### TiCrN2 (P-3m1): matching a target strain normal to the plane through the biaxial strain in the (0001) plane

We searched for the biaxial strain in the (0001) plane at which TiCrN2 (P-3m1) had a strain normal to the plane of -0.4 %, allowing a deviation of 0.1 %. All runs used PET-OMat-S in UPET. We restricted ourselves to -1, -0.5, +0.5 and +1 %, because no calculations could be carried out at any other setting.

We began with a run at -0.5 %, which gave 0.4 %. At this point the value was too high. We knew that a crystal that is stretched in a plane usually gets thinner across it, so we chose +0.5 % as the next setting, on the side that this pointed to. It gave -0.4 %. This was within the tolerance, so the search stopped here.